## A search among crystals that contain aluminium for a given volume per atom

A volume per atom of 13.378 Å³, within 0.700 Å³, is to be found among 10 crystals that contain aluminium. Calculations with PET-OMat-S in UPET are carried out for one candidate at a time. The mean atomic mass of each candidate is already known and is listed in the table below.

```
candidate    structure  mean atomic mass (u)
AlIn4SbAs4          P1                  90.8
Al4NiAg3            R3                  61.3
MnAlNi6         P4/mmm                  54.3
Nb4AlC3       P6_3/mmc                  54.3
AlIn4As5           I-4                  86.1
PrAlO3            R-3c                  43.2
Sc4AlGeC2        P-6m2                  37.9
NbAl2Ni4Mo      P4/mmm                  59.7
AlBPN       I2_12_12_1                  20.7
AlGa2As2P           Cm                  57.9
```

For crystals that contain aluminium, a higher mean atomic mass has mostly been found to go with a larger volume per atom in earlier results, and the choice of the next candidate is guided accordingly.

1. The first candidate is AlIn4As5, for which a volume per atom of 28.258 Å³ is obtained.
2. The value is too high. The next candidate is therefore PrAlO3, whose mean atomic mass is lower, at 43.2 u, and for which 10.987 Å³ is obtained.
3. This result is too low, so a crystal with a higher mean atomic mass is taken next: MnAlNi6, with a mean atomic mass of 54.3 u. It gives 11.188 Å³.
4. The value is too low. The next candidate is therefore NbAl2Ni4Mo, whose mean atomic mass is higher, at 59.7 u, and for which 13.151 Å³ is obtained.

Since this value lies within the tolerance, the crystal is identified as the one that was sought, four runs having been made in all.